For HfNbNO3 (P2_1), the goal is a density of 8.43 g/cm³ within 0.01 g/cm³, and the biaxial strain in the (001) plane that gives it is sought through r2SCAN calculations in VASP 6.6.1. The available settings were limited to -1.5, -1, -0.5 and 0 %.

The first run, at 0 %, gives 8.29 g/cm³.

So far the result is too low, and because stretching a crystal usually lowers its density, the search moves to −0.5 %. There the calculation gives 8.34 g/cm³.

A straight line through the last two runs reaches the target at about −1.40 %. The nearest available setting is −1.5 %, which gives 8.44 g/cm³.

Here the target of 8.43 g/cm³ is met within the tolerance, after three runs in total.